The aim is to find the pressure at which the lattice parameter a of Y2BrNF2 (P-6m2) reaches 3.881 Å, within 0.002 Å. Calculations with LDA in SIESTA are used. Runs can be made at 0, 1.5, 3 and 4.5 GPa and at no other settings.

The run at 3 GPa comes first and gives 3.869 Å.

As the value is too low and pressure usually shortens the lattice parameters, the next run uses 1.5 GPa. The result is 3.882 Å. This lies within the tolerance, and the search is complete.